The aim is to find, among 10 crystals of space group Pm-3m that contain nitrogen, one with a density of states near the Fermi level of 0.39 states/eV per atom (tolerance 0.03 states/eV per atom). Candidates are calculated one by one using LDA in Quantum ESPRESSO. Structures were taken as relaxed with PBEsol prior to the calculations reported here. The mean atomic mass of each candidate is already known and is listed below.

```
candidate  mean atomic mass (u)
Cr4C3N                       32
GaCd3N                       84
Hf4C3N                       96
Hf3InN4                      88
Fe4N                         47
V4C3N                        32
ZrHf3N4                      85
Zr4C3N                       52
Zn3GaN                       56
Hf3CrN4                      80
```

Among crystals of space group Pm-3m that contain nitrogen, a higher mean atomic mass has mostly gone with a lower density of states near the Fermi level in earlier results. The search used this as a guide. Starting with ZrHf3N4, the calculated density of states near the Fermi level is 0.31 states/eV per atom. Too low. Moving to a lower mean atomic mass, the search takes Hf3CrN4, at 80 u, which returns 0.35 states/eV per atom. To bring the value up, a candidate with a lower mean atomic mass is needed. Zn3GaN, whose mean atomic mass is 56 u, gives 0.49 states/eV per atom. The search was closed at this point. Its rule, together with the values found so far, narrows the mean atomic mass of the crystal sought to between 56 u and 80 u. None of the candidates still untried lies within that range, and the closest result remains Hf3CrN4's, at 0.35 states/eV per atom.